**Density of ZrTiS4 (P-4m2) as a function of pressure**

The density of ZrTiS4 (P-4m2) depends on the pressure. The setting at which it reaches 4.168 g/cm³, within 0.020 g/cm³, is located here by calculations with GFN1-xTB in tblite 0.8.0. It should be understood that results can be obtained solely at 0, 2, 4, 6 and 8 GPa.

Starting at 0 GPa, one obtains 3.978 g/cm³. At this stage the result is too low. It is known that pressure raises the density, and the search therefore moves to 2 GPa, where the value is 4.069 g/cm³.

According to a straight line through the last two points, the target lies at about 4.2 GPa. Of the available settings, 4 GPa is nearest. It yields 4.156 g/cm³. This value lies within the tolerance, so no further runs are needed.